**Matching a target volume per atom within a set of crystals of three elements**

We have 14 crystals of three elements. We want one whose volume per atom is 9.2 Å³, give or take 1.0 Å³. The volume per atom comes from SevenNet-l3i5 calculations in SevenNet 0.13.0, one crystal after another.

For every candidate, we already know the mean atomic mass:

| candidate | structure | mean atomic mass (u) |
|---|---|---|
| Mg2Hg3Se5 | Imm2 | 104.52 |
| In3Sb2As | Cm | 110.48 |
| TaWSi4 | C2/m | 79.52 |
| SiGe3O8 | R-3 | 31.16 |
| SrZrO3 | Imma | 45.37 |
| AlCuRh2 | P4/mmm | 74.09 |
| RbPbBr3 | cubic perovskite | 106.48 |
| WMo2O9 | Cmmm | 43.31 |
| HfSnO4 | P2_1/m | 60.20 |
| LiGaO2 | R-3m | 27.17 |
| AgSnBi | R-3m | 145.19 |
| ZrTi3Si8 | Amm2 | 38.29 |
| NbMnFe4 | P-6m2 | 61.87 |
| ZnPbS2 | R-3m | 84.17 |

Earlier results for crystals of three elements give a useful rule. A higher mean atomic mass mostly comes with a larger volume per atom. So the mean atomic mass guides the choice. We start with HfSnO4. The result is 12.0 Å³. Since the result is too high, we choose a crystal with a lower mean atomic mass. This is SrZrO3, at 45.37 u. Its result is 14.4 Å³. For SrZrO3, the value moved the wrong way. The mean atomic mass alone does not decide the result. We continue. Since the result is too high, we choose a crystal with a lower mean atomic mass. This is LiGaO2, at 27.17 u. Its result is 9.2 Å³. So this is the crystal we were looking for.